The aim is to find which of 10 crystals that contain indium has a minimum direct gap of 2.774 eV, within 0.090 eV. The minimum direct gap is calculated with MS2 in GPAW, one candidate at a time. Structural relaxation preceded these calculations and was done with LDA.

Known values of the mean atomic mass for the candidates:

```
candidate,structure,mean atomic mass (u)
ScAlInN3,P3m1,38.13
Ga2InAs3,Imm2,79.84
YScInN3,Imm2,48.45
Al2GaInS6,Cm,43.09
Al2GaInSe6,Cm,71.23
Ga3InO6,R3,42.00
GaInSbAs,P3m1,95.31
GaInAsP,P3m1,72.61
In3AsP2,I-4m2,80.22
Al2GaInO6,Cm,33.45
```

For crystals that contain indium, earlier results show that a higher mean atomic mass mostly goes with a smaller minimum direct gap, and the choice of candidates follows this. The minimum direct gap of GaInAsP, the first candidate, comes out as 0.876 eV. Since the value falls short of the target, Al2GaInO6 follows, with a lower mean atomic mass (33.45 u) and a result of 3.223 eV. A linear estimate from the last two results gives a mean atomic mass of about 40.94 u. The closest remaining candidate, Ga3InO6 at 42.00 u, yields 2.724 eV. The result is within tolerance, and the search ends with this crystal after three runs.